## Searching films with (11-20) faces that contain nitrogen for a given surface energy

The question is which of 14 films with (11-20) faces that contain nitrogen has a surface energy of 2.66 J/m², within 0.10 J/m². The surface energy is calculated for one candidate at a time with r2SCAN in VASP 6.6.1.

For each candidate we already have the mean nearest-neighbour distance from earlier calculations:

| candidate | crystal structure | film | mean nearest-neighbour distance (Å) |
|---|---|---|---|
| TaMoCN(11-20) | P-6m2 | 5.8 Å | 2.05 |
| KNO3(11-20) | R3m | 5.5 Å | 1.55 |
| B2PN(11-20) | R3m | 10.1 Å | 1.64 |
| ScAl3N4(11-20) | P3m1 | 8.0 Å | 1.87 |
| ZnGeN2(11-20) | R3m | 6.4 Å | 1.84 |
| TaNbCN(11-20) | P3m1 | 7.5 Å | 2.09 |
| ZrTiN2(11-20) | P-6m2 | 9.1 Å | 2.09 |
| HfMoN2(11-20) | P-6m2 | 8.8 Å | 2.12 |
| TaN(11-20) | WC type | 7.3 Å | 2.14 |
| Sc3AlN4(11-20) | R-3m | 6.2 Å | 2.00 |
| AlGaPN(11-20) | P3m1 | 3.5 Å | 1.92 |
| GaAlN2(11-20) | P3m1 | 4.7 Å | 1.84 |
| NaTaN2(11-20) | R-3m | 7.8 Å | 2.12 |
| ScGaN2(11-20) | P3m1 | 5.0 Å | 1.93 |

Earlier results for films with (11-20) faces that contain nitrogen suggest that a larger mean nearest-neighbour distance usually goes with a higher surface energy, and we use that to guide the choice. The first candidate, TaN(11-20), gives 3.43 J/m². The value is above the target. A crystal with a smaller mean nearest-neighbour distance is needed, so I took Sc3AlN4(11-20) (mean nearest-neighbour distance of 2.00 Å), and it gives 2.62 J/m². With this result the crystal counts as a match for 2.66 J/m², and no further candidates need to be checked.